Which of these 15 crystals of two elements has an effective electron mass of 0.334 mₑ, within 0.020 mₑ? We calculate the effective electron mass with AM05 in VASP, one candidate at a time. The following table gives the band gap for each candidate, as obtained in earlier calculations.

| candidate | band gap (eV) |
|---|---|
| Ge3N4 (P31c) | 2.02 |
| ZnTe (P6_422) | 0.44 |
| AlSb (wurtzite) | 0.98 |
| BaS2 (C2/c) | 1.57 |
| ZnO (wurtzite) | 0.80 |
| BaSe (rock salt) | 1.96 |
| Si3N4 (P31c) | 4.59 |
| AlN (wurtzite) | 4.18 |
| MgTe (zinc blende) | 2.41 |
| CaS (rock salt) | 2.24 |
| Si3Ge (P3m1) | 0.32 |
| Li2Se (antifluorite) | 2.94 |
| Nb2O5 (C2/m) | 2.20 |
| CdSb2 (Pna2_1) | 0.63 |
| GeO2 (P6_222) | 3.30 |

Earlier results for crystals of two elements show that those with a larger band gap mostly have a larger effective electron mass. We use this to guide the choice.

The first candidate is ZnTe, and its effective electron mass comes out as 0.054 mₑ. That is too low, so we turn to a crystal with a larger band gap: MgTe, with 2.41 eV. It gives 0.171 mₑ. We fell short, so next comes GeO2, whose band gap of 3.30 eV is larger. Its result is 0.392 mₑ. Fitting a straight line through the last two points, we aim for a band gap of about 3.07 eV. That leads us to Li2Se (2.94 eV), which gives 0.377 mₑ. After four runs, the search ends without a match. The results so far, together with the rule that guided the search, place the wanted crystal at a band gap between 2.41 eV and 2.94 eV, but none of the untried candidates falls in that range. The closest result was that of Li2Se, at 0.377 mₑ.